The task is to identify, among 9 crystals of space group P-3m1, one with a band gap of 2.4 eV within 0.1 eV. Calculations with r2SCAN+rVV10 in the unnamed plane-wave code are carried out for one candidate at a time. Prior to these calculations, the crystal structures had been relaxed with PBEsol. For all candidates the mean atomic mass is available in advance. The values are as follows.

| candidate | mean atomic mass (u) |
|---|---|
| Sr2TiGeO6 | 39.17 |
| Al3CoNi2 | 42.88 |
| HfNb2 | 121.43 |
| Sr2VGeO6 | 39.48 |
| Pb3SeS2 | 127.45 |
| Sr2ReGeO6 | 53.01 |
| CoCu2Ag3Sn6 | 101.82 |
| Hg3SeS2 | 124.14 |
| Sr2MnGeO6 | 39.88 |

The choice among the candidates draws on earlier results for crystals of space group P-3m1, in which those with a higher mean atomic mass mostly have a smaller band gap.

The search started from Al3CoNi2, for which the calculated band gap is 0.0 eV. Since the value falls short of the target, the next candidate was chosen with a lower mean atomic mass. This is Sr2TiGeO6, at 39.17 u, and the result was 2.9 eV. The result lies above the target. Accordingly, Sr2MnGeO6 was selected, whose mean atomic mass of 39.88 u is higher. Its calculation yielded 2.4 eV. As this agrees with the target of 2.4 eV, the crystal in question is the one sought, found after three runs.